The target is a strain normal to the plane of 0.57 % ± 0.10 % for AlP (zinc blende). The biaxial strain in the (110) plane is varied, and each setting is evaluated with GFN1-xTB in tblite 0.8.0. Only the settings -1.6, -0.8, +0.8 and +1.6 % can be used for the runs.

The first run, at +0.8 %, gave −0.47 %.

It is known that a crystal that is stretched in a plane usually gets thinner across it. Because the current value is too low, −0.8 % was chosen next, and it yielded 0.53 %. This is within the tolerance of the target, and the search was ended after two runs.